This search targets a uniaxial stress of -2.04 GPa (within 0.30 GPa) for ZrHfTi2O8 (C222) by varying the strain along [010] under uniaxial stress. All runs use PBEsol in VASP. The settings available to me were -2, -1, +1 and +2 %, and I have no results in between.

At -2 %, the first calculation yields -2.56 GPa.

At this point my result was too low. It is known that more stretching needs more tensile stress, so the next setting I chose was +1 %, and it yielded 1.23 GPa.

Because the target falls between the values at -2 % and +1 %, the next run is at -1 %. The result is -1.26 GPa.

I end this search without a suitable setting. The target of -2.04 GPa falls between the results of the neighbouring settings -2 % and -1 %, and both lie outside the tolerance. The better of them is -2 %, giving -2.56 GPa. A straight-line estimate between them puts the target near -1.6 %.